## Finding the biaxial strain in the (10-10) plane that gives Si2GeSn (P3m1) a chosen mean nearest-neighbour distance

At which biaxial strain in the (10-10) plane does the mean nearest-neighbour distance of Si2GeSn (P3m1) reach 2.495 Å, to within 0.003 Å? We answer this with PBE calculations in GPAW. Keep in mind that runs can be done only at -1.2, 0, +1.2 and +2.4 %.

Our first run is at 0 %. It yields 2.457 Å.

Because stretching a crystal usually moves its atoms apart, a value that is too low calls for +1.2 % next. This run gives 2.475 Å.

From the last two runs, a linear estimate places the target at about +2.5 %. At +2.4 %, the nearest available setting, we obtain 2.493 Å.

That is close enough to the target of 2.495 Å, and the search stops.